## A target mean nearest-neighbour distance among crystals of four elements

The goal is to find, among 11 crystals of four elements, a crystal with a mean nearest-neighbour distance of 2.4563 Å. A deviation of 0.0200 Å is accepted. The mean nearest-neighbour distance of each candidate is computed separately with LDA in CP2K.

For every candidate, the mean atomic mass is known in advance. It is listed below.

| candidate | mean atomic mass (u) |
|---|---|
| HgPbTeS (P3m1) | 141.9 |
| GaIn4Sb2As3 (Cm) | 99.7 |
| Zn2SnSeS2 (Imm2) | 65.4 |
| ZrCo6Si3Ge3 (P-6m2) | 57.5 |
| Bi4SbIO4 (C2/m) | 114.9 |
| Mg2GaAgSe4 (I-42m) | 67.8 |
| Al2InBP4 (P3m1) | 37.9 |
| GaGe2BiTe5 (P3m1) | 118.0 |
| ZnInCuSe3 (Cm) | 80.1 |
| AlGePbH (P3m1) | 77.0 |
| AlGaCdTe4 (I-4) | 102.8 |

Among crystals of four elements, a higher mean atomic mass mostly goes with a larger mean nearest-neighbour distance. The search uses this rule to choose the next candidate.

The first candidate is ZrCo6Si3Ge3. Its mean nearest-neighbour distance comes out as 2.3500 Å.

The target is higher than this result. A candidate with a higher mean atomic mass is therefore chosen. Mg2GaAgSe4, at 67.8 u, gives 2.4664 Å.

This crystal fulfils the target of 2.4563 Å. The search is complete.